A crystal with the wanted surface energy, picked from films with (11-20) faces

Looking for a surface energy of 1.371 J/m² within 0.100 J/m² among 12 films with (11-20) faces, calculating one candidate at a time with PET-MAD-S 1.6 in UPET. Earlier calculations give the mean nearest-neighbour distance for all candidates, collected in this table.

```
candidate           crystal structure    film  mean nearest-neighbour distance (Å)
NaNbSeS(11-20)                  P-6m2   5.1 Å                                2.554
GaInAsN(11-20)                    R3m   3.8 Å                                2.039
Al3In2As2P3(11-20)                R3m   8.1 Å                                2.396
Ga2SbAs(11-20)                    R3m  10.6 Å                                2.495
NbN(11-20)                    WC type   7.4 Å                                2.151
VWN2(11-20)                     P-6m2   7.1 Å                                2.040
CdSnBiSb(11-20)                   R3m   4.7 Å                                2.791
Ru2N(11-20)                      R-3m   5.5 Å                                1.883
LiSiGe(11-20)                     R3m   9.7 Å                                2.489
Nb2C(11-20)                 CdI2 type   4.7 Å                                2.099
Al3CuPt(11-20)                   P3m1   4.2 Å                                2.498
K4BeAsP(11-20)                    R3m   8.5 Å                                2.685
```

Earlier work on films with (11-20) faces suggests a rule of thumb: where the mean nearest-neighbour distance is larger, the surface energy is mostly lower. We follow it here. We started with GaInAsN(11-20). Its surface energy comes out at 0.559 J/m². Too low, so we chose Ru2N(11-20), with a smaller mean nearest-neighbour distance of 1.883 Å. It gives 1.315 J/m². So this crystal is the one the search was after. Done after two runs.